Selecting from crystals that contain oxygen by band gap

The aim is to find, among 10 crystals that contain oxygen, a crystal whose band gap is 1.22 eV to within 0.10 eV. The band gap was computed with r2SCAN in VASP 6.6.1, one candidate at a time. The geometries entering these calculations come from a prior relaxation with PBE.

For all candidates, the mean atomic mass is already known. The values are given in the following table.

```json
[
  {"candidate": "ZrWO4 (P2/c)", "mean atomic mass (u)": 56.5},
  {"candidate": "ZrGeO3 (Amm2)", "mean atomic mass (u)": 42.4},
  {"candidate": "Ba2HfTiO6 (P4mm)", "mean atomic mass (u)": 59.7},
  {"candidate": "LaScO3 (P3m1)", "mean atomic mass (u)": 46.4},
  {"candidate": "Si2GeSnO8 (Pmmm)", "mean atomic mass (u)": 31.3},
  {"candidate": "IrBiO3 (P4mm)", "mean atomic mass (u)": 89.8},
  {"candidate": "ScGa3O6 (R3)", "mean atomic mass (u)": 35.0},
  {"candidate": "Ge4SnO5 (I4/mmm)", "mean atomic mass (u)": 48.9},
  {"candidate": "HfSn3O8 (P2)", "mean atomic mass (u)": 55.2},
  {"candidate": "HfVO4 (Cmmm)", "mean atomic mass (u)": 48.9}
]
```

Among crystals that contain oxygen, a higher mean atomic mass mostly goes with a smaller band gap, according to earlier results. This guides which candidate to try next.

For the first candidate, ZrWO4, the calculation yields a band gap of 0.00 eV. Too low a value calls for a lower mean atomic mass. The next candidate is ZrGeO3, at 42.4 u, and it gives 2.81 eV. The value lies above the target. A crystal with a higher mean atomic mass is therefore next: HfSn3O8, whose mean atomic mass is 55.2 u. It gives 2.58 eV. The search did not yield a suitable crystal for the target of 1.22 eV. Based on the values obtained and the rule used to choose candidates, such a crystal should have a mean atomic mass between 55.2 u and 56.5 u. There is no untried candidate in this range. The nearest value was that of ZrWO4, 0.00 eV.